At which pressure does the lattice parameter c of NaAuRe2O8 (I-4) reach 11.18 Å, to within 0.02 Å? We answer this with r2SCAN calculations in the unnamed plane-wave code. Keep in mind that runs can be done only at 0, 1.5, 3, 4.5 and 6 GPa.

Our first run is at 0 GPa. It yields 11.50 Å. Because pressure usually shortens the lattice parameters, a value that is too high calls for 3 GPa next. This run gives 11.35 Å. From the last two runs, a linear estimate places the target at about 6.4 GPa. At 6 GPa, the nearest available setting, we obtain 11.19 Å. This meets the target of 11.18 Å within the tolerance, so no further runs are needed. In total the search took three runs.